# Share of Sb replaced by As required for a target lattice parameter c in Al2SbP (P-4m2)

The target is a lattice parameter c of 5.8950 Å for Al2SbP (P-4m2), within 0.0200 Å, and the setting to be found is the share of Sb replaced by As. All runs use PET-MAD-S 1.6 in UPET. The available settings are limited to 0, 33.3, 66.7 and 100 %, and no runs are possible between or beyond them.

A first run at 33.3 % gives 5.7654 Å. The result is too low. To see which way to move, a second run is made at 66.7 %, giving 5.6671 Å.

The last step went the wrong way, so the next run is at 0 %, on the other side. It gives 5.8821 Å. The value falls within the tolerance of the target, which completes the search in three runs.